## Finding the strain along [0001] under uniaxial stress that gives Ba3AsPO8 (R3m) a chosen effective hole mass

The effective hole mass of Ba3AsPO8 (R3m) should come to 2.575 mₑ, within 0.008 mₑ. The question is which strain along [0001] under uniaxial stress achieves this. Runs with PBEsol+D3 in SIESTA 5.4.2 are used to find out. The crystal structures were relaxed beforehand with r2SCAN. Only 0, +1.5, +3 and +4.5 % can be used. Other settings are not available for runs.

First run: at 0 %, the value is 2.463 mₑ.

No setting lies past the one used first. That first value was too low. The search can therefore move in one direction only. It moves to +1.5 %, which gives 2.518 mₑ.

A straight line through the last two runs reaches the target at about +3.1 %. The nearest available setting is +3 %. It gives 2.574 mₑ.

This lies within the tolerance. The search took three runs.